This entry searches 13 crystals that contain tungsten for one whose mean nearest-neighbour distance is 1.836 Å to within 0.020 Å. Candidates are calculated one after another with MS2, using VASP. The mean atomic mass of every candidate is already known and is listed below.

| candidate | structure | mean atomic mass (u) |
|---|---|---|
| TaW2MoN4 | Amm2 | 87.58 |
| NbWSiGe | Pmm2 | 94.37 |
| AlW2C | P6_3/mmc | 101.67 |
| TiRu2W | P4/mmm | 108.46 |
| WO3 | P4/nmm | 57.96 |
| Pt3Ru3W2 | P-6m2 | 157.02 |
| TaNbW2 | P4/mmm | 160.38 |
| WN | WC type | 98.92 |
| TiRh2W | P4/mmm | 109.38 |
| WGe2 | I4/mmm | 109.70 |
| CuW | P4/nmm | 123.69 |
| WAs | I4_1md | 129.38 |
| Ti2W2Si3Ge | Pmm2 | 77.54 |

Earlier results for crystals that contain tungsten show that those with a higher mean atomic mass mostly have a larger mean nearest-neighbour distance, and this guides the choice of candidates. The crystal WAs comes first, and its mean nearest-neighbour distance turns out to be 2.537 Å. The value is too high, which points to a lower mean atomic mass. The next choice, WO3 at 57.96 u, yields 1.833 Å. The crystal WO3 meets the target with 1.833 Å, after two runs.